The task is to find out at which biaxial strain in the (0001) plane the in-plane stress of MnFe2Ni9 (P-3m1) equals 11.80 GPa, within 1.00 GPa, using calculations with PBEsol in VASP. Only the settings -3, -1.5, +1.5 and +3 % can be used for the runs, so we have to pick from this list.

We start at -3 % and get -16.76 GPa. The current result is too low. We can use what we know, namely that more stretching needs more tensile stress, to pick +1.5 % as the next setting. It gives 6.32 GPa. If we draw a straight line through the last two results, it hits the target at about +2.6 %. We run the nearest available setting, +3 %, and get 11.49 GPa. We have hit the target of 11.80 GPa closely enough, so no more runs are needed. In total the search took three runs.